The question taken up next concerns HfTiN2 (P2/m): which share of Ti replaced by Zr gives it a maximum zone-centre vibration frequency of 511.21 cm⁻¹, to within 5.00 cm⁻¹? It is settled by calculations with PET-OMat-S in UPET 0.3.1. Calculations are available at 0, 33.3, 66.7 and 100 % and at no other settings.

Starting at 66.7 % gives a value of 560.93 cm⁻¹. This is too high. Since a single run does not show in which direction to move, a second run is made at 0 %. It gives 613.62 cm⁻¹. Going in the opposite direction, to 100 %, gives 507.91 cm⁻¹, since the previous step had led the wrong way. That is close enough to the target of 511.21 cm⁻¹, so no further run is needed. If the runs are interpolated, the setting for exactly 511.21 cm⁻¹ comes out at about 97.9 %.